Biaxial strain in the (001) plane and the density of NbWMo2 (P2/m)

The aim was to find the biaxial strain in the (001) plane at which the density of NbWMo2 (P2/m) reached 11.87 g/cm³, within 0.03 g/cm³. Each run was a revTPSS calculation in VASP 6.6.1. The calculations could be set up only at the following settings: -2, -1, 0, +1 and +2 %.

A first run was made at 0 %, giving 12.12 g/cm³. The last value was too high. The next setting, +1 %, was taken from the side indicated by the fact that stretching a crystal usually lowers its density, and the run gave 11.99 g/cm³. The straight line through the two latest points met the target at about +1.9 %. At +2 %, the nearest available setting, the result was 11.86 g/cm³. The result matched the target of 11.87 g/cm³ within the tolerance, and no further runs were made.